## Searching among crystals of the WC type for a given Debye temperature

This search runs through 13 crystals of the WC type to find a Debye temperature of 386 K, allowing 20 K. Calculations with MACE-MPA-0 in MACE are done for one crystal at a time. For each candidate, the mean nearest-neighbour distance is already available from previous calculations.

```
candidate	mean nearest-neighbour distance (Å)
FePd	2.6894
ErLu	3.4291
WC	2.1923
HfS	2.6072
CoCu	2.5001
CaEu	3.9104
CuIr	2.6501
WN	2.1677
MoC	2.1930
CoRh	2.6001
NiPd	2.6319
ZrS	2.6339
CrC	2.0288
```

Previous results for crystals of the WC type relate the two properties. Those with a larger mean nearest-neighbour distance mostly have a lower Debye temperature, and this directs the choice.

Starting with NiPd, the result is 354 K. A value below the target calls for a smaller mean nearest-neighbour distance. The choice is CoCu, whose mean nearest-neighbour distance is 2.5001 Å, and its result is 383 K. The result matches the target of 386 K within the tolerance. This crystal is the one looked for.